Searching films that contain mercury for a target ionisation energy

Search over 11 films that contain mercury for an ionisation energy of 5.29 eV within 0.05 eV. Method: PBEsol in VASP 6.6.1, one candidate per run. Mean nearest-neighbour distance for each candidate, from earlier calculations:

| candidate | crystal structure | film | mean nearest-neighbour distance (Å) |
|---|---|---|---|
| Cd2HgSeS2(11-20) | P3m1 | 6.3 Å | 2.506 |
| Mg3HgTe2S2(11-20) | P3m1 | 6.5 Å | 2.506 |
| MgBeHgS3(11-20) | P3m1 | 5.8 Å | 2.234 |
| ZnHgSeS(11-20) | P3m1 | 6.0 Å | 2.377 |
| Be3HgSe2S2(11-20) | R3m | 3.6 Å | 2.118 |
| RbHgSe(001) | – | 7 Å, Rb at the surface | 2.941 |
| ZnHgS2(11-20) | R3m | 4.0 Å | 2.305 |
| Zn3Hg2Te5(100) | I-4m2 | 4.4 Å | 2.614 |
| Cd2HgF6(100) | Immm | 7.7 Å | 2.299 |
| HgPbS2(11-20) | R3m | 8.2 Å | 2.533 |
| MgCdHgTe3(010) | Imm2 | 9.2 Å | 2.763 |

In earlier results for films that contain mercury, mean nearest-neighbour distances and ionisation energies mostly move in opposite directions, a larger mean nearest-neighbour distance going with a lower ionisation energy. This guides the choice. First: MgBeHgS3(11-20), giving 5.85 eV. Too high. Next is ZnHgSeS(11-20), whose mean nearest-neighbour distance is larger (2.377 Å). Result: 5.79 eV. To come down, the search turns to a larger mean nearest-neighbour distance: Cd2HgSeS2(11-20) (mean nearest-neighbour distance 2.506 Å) yields 5.67 eV. The last two results, joined by a straight line, point to a mean nearest-neighbour distance near 2.914 Å. RbHgSe(001), at 2.941 Å, comes nearest and gives 2.90 eV. A straight line through the last two results puts the target at a mean nearest-neighbour distance of about 2.566 Å. Nearest among those left is HgPbS2(11-20) (2.533 Å), which gives 5.28 eV. This is the crystal sought. The search took five runs.